I ran PBE in SIESTA to find the thickness of a film with (100) faces at which HfNi4W (C2/m) reaches a density of states near the Fermi level of 0.9 states/eV per atom. The tolerance was 0.1 states/eV per atom. Before these calculations, the structures were relaxed with PBEsol. At the moment the only settings I can compute are 3.9, 7.8, 11.7 and 15.6 Å.

Starting at 11.7 Å, I got 0.7 states/eV per atom. This is too low. I needed a second point to see the direction. At 3.9 Å I get 1.2 states/eV per atom.

Since the target falls between 3.9 Å and 11.7 Å, I tried 7.8 Å. That gives 0.9 states/eV per atom. This is close enough to 0.9 states/eV per atom. The search ends after three runs.